Among 15 crystals that contain oxygen, we search for one with a density of 5.6 g/cm³ within 0.2 g/cm³, calculating each candidate separately with PBEsol in Quantum ESPRESSO 7.5. The mean atomic mass of each candidate is already known and listed below.

\begin{tabular}{lrr}
\hline
candidate & structure & mean atomic mass (u) \\
\hline
VIn3O6 & R3 & 49.1 \\
RbLaPb2O6 & P4/mmm & 73.5 \\
TiGe2SnO6 & P4/mmm & 40.8 \\
NiWO4 & P2/c & 51.1 \\
TiWO4 & Cmmm & 49.3 \\
LiBO2 & I-42d & 12.4 \\
Zr3NbO8 & P-4m2 & 41.2 \\
ZrNbO4 & P-4m2 & 41.4 \\
ZrHfV2O8 & C222 & 41.6 \\
Li3AlGa2S5O & Cm & 30.3 \\
MgZn2O3 & I-4m2 & 33.8 \\
LaScO3 & C2/m & 46.4 \\
Al2SnO5 & Pnma & 31.6 \\
NaHO & P2\_1/m & 13.3 \\
CsLiBi2O6 & R3 & 65.4 \\
\hline
\end{tabular}

To guide the choice, we use a trend from earlier results for crystals that contain oxygen: those with a higher mean atomic mass mostly have a higher density. For Li3AlGa2S5O, the first candidate, the result is 3.4 g/cm³. As the value falls short of the target, the next candidate should have a higher mean atomic mass. This is TiWO4, at 49.3 u, which gives 7.6 g/cm³. Next, a linear estimate gives a mean atomic mass of about 40.3 u, and TiGe2SnO6, with 40.8 u, is the closest candidate left. It gives 5.6 g/cm³. With this crystal the search ends after three runs.